At what pressure is the Fermi velocity of TiCo (CsCl type) equal to 3.32 ×10⁵ m/s, within 0.01 ×10⁵ m/s? We answer with PBEsol runs in VASP 6.6.1. We may compute the crystal at 0, 4, 8 and 12 GPa and at no other setting.

Run 1, at 12 GPa, gives 3.40 ×10⁵ m/s.

Since the first run sat at the end of the range and came out too high, the search can move in one direction only. Step: 8 GPa, giving 3.36 ×10⁵ m/s.

The last two runs, joined by a straight line, meet the target at about 4.0 GPa. At 4 GPa, the nearest setting, the result is 3.32 ×10⁵ m/s.

Close enough to 3.32 ×10⁵ m/s, within the tolerance. Done.